# The band gap of MgAlInO4 (R3m) as a function of share of In replaced by Sc

A series of r2SCAN calculations in VASP 6.6.1 was undertaken to establish the share of In replaced by Sc at which the band gap of MgAlInO4 (R3m) lies within 0.090 eV of 5.069 eV. Runs are possible at 0, 33.3, 66.7 and 100 % and at no other settings.

The initial run was made at 0 % and produced 3.305 eV.

The starting setting was the most extreme one available. Its value fell short of the target. Settings on the far side do not exist, so the search moved the other way. With 66.7 %, the value is 4.384 eV.

The last step went in the right direction but not far enough, so the next run was made further on, at 100 %. It gave 5.049 eV.

The search is therefore complete, having required three runs in total.